# Search over biaxial strain in the (0001) plane for a given volume per atom of Si3Ge (P3m1)

The question addressed here is at which biaxial strain in the (0001) plane the volume per atom of Si3Ge (P3m1) comes to 20.6 Å³, allowing a deviation of 0.1 Å³. Calculations with Tersoff, run in LAMMPS 22 Jul 2025, are used to answer it. Because runs are possible only at -2.4, -1.2, 0, +1.2 and +2.4 %, any setting outside this list lies beyond what the data set can address.

The first run, at -1.2 %, gives 20.3 Å³. The value so far was too low, and since stretching a crystal usually gives it more volume, the search moved to +1.2 %, which gave 21.0 Å³. According to a linear estimate based on the last two runs, the target is reached at about -0.2 %. The nearest available setting is 0 %, where the result is 20.6 Å³. With this the search was complete, since the result is within the tolerance.